Choice of pressure for a target band gap in Si3GeO8 (C2/m)

I ask at which pressure the band gap of Si3GeO8 (C2/m) reaches 3.83 eV, within 0.02 eV, and answer it with PBE+D3(BJ) calculations in GPAW. Before these calculations I relaxed the crystal structures with a different method, PBEsol. Only the settings 0, 2, 4 and 6 GPa are open to calculation.

The first run, at 0 GPa, gives 3.68 eV. I began at an extreme setting, and the value came out too low. That leaves the settings on a single side, and of these I take 4 GPa next. The result is 3.87 eV. I choose 2 GPa next, a setting between 0 GPa and 4 GPa, whose results enclose the target. It yields 3.78 eV. The target of 3.83 eV lies between the results for 2 GPa and 4 GPa, which are neighbouring settings, but neither result is within the tolerance. The closest is 4 GPa, with 3.87 eV. A straight line between the two results reaches the target at about 3.1 GPa.